Among 9 crystals that contain nitrogen, I looked for an effective electron mass of 0.28 mₑ to within 0.04 mₑ, calculating one candidate at a time with SCAN in VASP 6.6.1.

The table below lists the band gap for every candidate, taken from earlier calculations.

```
candidate  structure  band gap (eV)
YSc3InN5        Imm2            1.0
B4P3N          P-43m            0.7
Sr6BiSbN2      Fm-3m            0.5
Y2Sc5InN8       C222            0.9
GaBN2            R3m            3.3
AlBAsN           R3m            0.6
InAlN2          P3m1            1.3
ScGaB2N4       P-42m            2.7
NaNO3           R-3c            3.5
```

For crystals that contain nitrogen, earlier results show a clear tendency: a larger band gap mostly comes with a larger effective electron mass. I let this guide the choice.

The search opens with GaBN2, whose effective electron mass turns out to be 0.43 mₑ.

The value is too high, so the next candidate has a smaller band gap: ScGaB2N4, at 2.7 eV, giving 1.08 mₑ.

The result for ScGaB2N4 moved away from the target, against the rule of thumb, so the band gap is not all that counts. I carried on with the search. Since the value is too high, I chose YSc3InN5, with a band gap of 1.0 eV, which is smaller. The result is 0.34 mₑ.

A linear estimate points to a band gap of roughly 0.9 eV. Among the remaining crystals, Y2Sc5InN8 is closest at 0.9 eV, and its result is 0.30 mₑ.

With this, the search is over: this crystal is the one I was after.